**Candidate selection for a required band gap among crystals of four elements**

Which of 12 crystals of four elements has a band gap of 2.09 eV, within 0.20 eV? Candidates are calculated one by one, using EV93 in VASP. The crystal structures were relaxed beforehand with r2SCAN.

Known values of mean atomic mass for the candidates are as follows.

| candidate | structure | mean atomic mass (u) |
|---|---|---|
| Zr2V2SeS7 | Cm | 48.98 |
| Ti2SiGeO8 | I-4m2 | 27.04 |
| La2ZnSiO6 | R-3 | 46.73 |
| Zn2AlCuTe4 | I-42m | 91.46 |
| CdCu2SnTe4 | I-42m | 108.58 |
| Zr2Ti2SeS7 | Cm | 48.46 |
| Zr2SiGeO8 | I-4m2 | 34.26 |
| SiGeSn2O8 | I-4m2 | 38.84 |
| Cu2ZnSnS4 | I-42m | 54.93 |
| InBi2BrO4 | P4/mmm | 84.58 |
| CdCu2SnTe4 | Aem2 | 108.58 |
| Mg2CdSeS2 | Cmc2_1 | 50.69 |

Past results for crystals of four elements suggest that a higher mean atomic mass mostly means a smaller band gap, and this is used to guide the search.

1. CdCu2SnTe4 (I-42m) was calculated first and gives 0.20 eV.
2. The value falls short of the target. We therefore moved to InBi2BrO4, whose mean atomic mass is lower at 84.58 u, and obtained 1.98 eV.

That identifies the crystal sought. The search is complete after two runs.